The aim is to find the pressure that brings the lattice parameter a of Al2B4PN5 (P3m1) to 2.803 Å, within 0.003 Å. Each run is a rev-vdW-DF2 calculation in VASP. For reference, the available settings are 0, 1.5, 3 and 6 GPa, and no others.

The first run, at 0 GPa, gives 2.868 Å. It is known that pressure usually shortens the lattice parameters. With the current value too high, the next setting to try is 1.5 GPa, which yields 2.854 Å.

A linear estimate based on the two most recent runs points to about 7.0 GPa. Running at the nearest setting, 6 GPa, gives 2.801 Å. With this, the target of 2.803 Å is reached within the tolerance, and no further runs are needed.

Below, the runs described in this text are set out in the order they were done.

```
pressure (GPa)	a (Å)
0	2.868
1.5	2.854
6	2.801
```